How I picked one of the crystals that contain zinc for its effective electron mass

Here the goal is an effective electron mass of 0.47 mₑ, to within 0.01 mₑ, among 15 crystals that contain zinc. I did the calculations one by one with PBE+D3(BJ) in the unnamed plane-wave code. Here is the minimum direct gap for each candidate, taken from earlier calculations:

```
candidate,structure,minimum direct gap (eV)
ZnHgH3F,Amm2,1.937
ZnGa2S4,R-3m,1.158
ZnCdCl4,C2/m,3.846
ZnPbI4,R-3m,1.999
MgZnCl4,C2/m,4.538
Zn2BrCl3,P3m1,3.219
ZnCd3Se4,I-42m,0.689
ZnSnO2,P2_1/m,1.512
ZnSnF6,Pm,1.891
ZnSnO2,Imma,1.711
ZnPbTeSe,R3m,1.175
ZnSn2O3,P2_1/m,0.867
MgZnH4O4,C2/m,3.364
ZnCl2,R-3m,4.298
Zn3Pb5O8,P4mm,0.798
```

For crystals that contain zinc, earlier results show that those with a larger minimum direct gap mostly have a larger effective electron mass, so I used that to guide the choice.

I started with ZnCdCl4, which gives 0.38 mₑ. The value is too low, so MgZnCl4 is tried next for its larger minimum direct gap of 4.538 eV. It gives 0.47 mₑ. That matches 0.47 mₑ, so this is the crystal I was after, found in two runs.